### A search of crystals that contain nitrogen for a specified minimum direct gap

The aim is to find which of 12 crystals that contain nitrogen has a minimum direct gap of 0.90 eV within 0.10 eV. Calculations with PBE in SIESTA treat the candidates one after the other. The geometries stem from an earlier relaxation at the PBEsol level.

All candidates come with a known mean atomic mass, given in the following table.

```
candidate,structure,mean atomic mass (u)
YAlGaN3,C2/m,37.9
GaAlN2,R3m,31.2
YSc3GaN5,Cm,36.4
ScAlInN3,I4mm,38.1
Y2In3N5,R-3m,59.2
ScAlInN3,P3m1,38.1
Si3N4,Fd-3m,20.0
TiSi5N8,Pm,21.5
HfSi5N8,Pm,30.8
TaNO,C2/m,70.3
Y6ScGaN8,C2/m,47.5
ScAl4GaN6,Cm,25.6
```

The choice of candidates follows a trend seen in earlier results for crystals that contain nitrogen. In these, a higher mean atomic mass usually comes with a smaller minimum direct gap. Our first calculation, for Y6ScGaN8, gives 0.58 eV. The result lies below the target, which points to ScAlInN3 (I4mm) with its lower mean atomic mass of 38.1 u. It yields 0.95 eV. This makes it the crystal sought, and the search stops here.